We have 12 crystals that contain titanium and want the one with a formation energy of −0.7230 eV/atom, allowing 0.0900 eV/atom. The formation energy is calculated with PBE in Quantum ESPRESSO for one candidate at a time. From earlier calculations we already know the volume per atom of every candidate. Here they are:

```
candidate	structure	volume per atom (Å³)
Hf3Ti2N5	Immm	10.980
TiVO3	R3c	10.297
TiPdSi2	Pmc2_1	14.927
TiNiSi	Pnma	13.216
Ti7Al4Ru3	P4mm	15.682
TiAl	CsCl type	16.170
Ti3VSi3Ge	Pm	14.827
Ti2SnO6	C222	21.352
TiW3	P2/m	16.042
CaHfTiPbO6	P-42_1m	12.824
ZrTiGe2	Pmn2_1	17.622
ZrHfTi2Pb4O12	Imm2	14.177
```

Earlier results tell us something useful here: among crystals that contain titanium, the formation energy is mostly higher when the volume per atom is larger. The choice of candidates follows this trend.

We start with CaHfTiPbO6. Its formation energy is −2.8137 eV/atom. We need a higher result, which points to a larger volume per atom. ZrTiGe2, with 17.622 Å³, gives −0.6894 eV/atom. This is within the tolerance, so this crystal is the one we were looking for.